My question here is simple: what biaxial strain in the (110) plane brings the volume per atom of BaMnAsP (I4/mmm) to 21.603 Å³, give or take 0.050 Å³? To find out, I ran PBEsol calculations in VASP. Only the following settings could be computed: -1.6, -0.8, 0, +0.8 and +1.6 %.

My first run, at −0.8 %, gives 21.869 Å³. So far the value was too high. It is well established that stretching a crystal usually gives it more volume, so the next setting to try was −1.6 %, and it gave 21.621 Å³. This is within the tolerance, so the search is over.